At what strain along [010] under uniaxial stress does the transverse strain of BaSrCl2F2 (Imma) come to 0.164 %, within 0.030 %? To answer this, we carried out PBE+D3(BJ) calculations with CP2K. Runs could be performed only at -1, -0.5, +0.5 and +1 %.

The search begins at +1 %, with a result of -0.294 %. Our value is too low. We know that a crystal that is stretched in one direction usually shrinks across it, so the next setting to try is -0.5 %, and it yields 0.149 %. This is within the tolerance, so the search is complete.